To find which of 9 crystals of two elements reaches a maximum zone-centre phonon frequency without LO shift of 304 cm⁻¹, to within 10 cm⁻¹, the candidates go through PBEsol+D3(BJ) calculations in VASP 6.6.1 one at a time. The table shows the volume per atom for every candidate, taken from earlier calculations.

```
candidate	structure	volume per atom (Å³)
CdS	zinc blende	24.165
RbBr	CsCl type	31.562
AlP	zinc blende	19.993
K2Te	antifluorite	41.531
La2O3	P-3m1	15.538
GaP	zinc blende	19.567
Al2O3	R-3c	8.436
AlP	wurtzite	19.987
CaO	rock salt	13.155
```

The search is guided by earlier results for crystals of two elements, in which a larger volume per atom usually came with a lower maximum zone-centre phonon frequency without LO shift.

1. For RbBr, the first candidate, the result is 91 cm⁻¹.
2. The result is too low. Aiming higher, we pick a candidate with a smaller volume per atom, namely AlP (zinc blende) with 19.993 Å³, and obtain 447 cm⁻¹.
3. A linear estimate from the last two results points to a volume per atom near 24.640 Å³. The closest remaining candidate is CdS, with 24.165 Å³, and its result is 246 cm⁻¹.

After three runs, the search stops here. The pattern in the data, together with the rule behind the search, places the wanted volume per atom somewhere between 19.993 Å³ and 24.165 Å³. None of the remaining candidates lies in that interval, and the best result so far is 246 cm⁻¹, for CdS.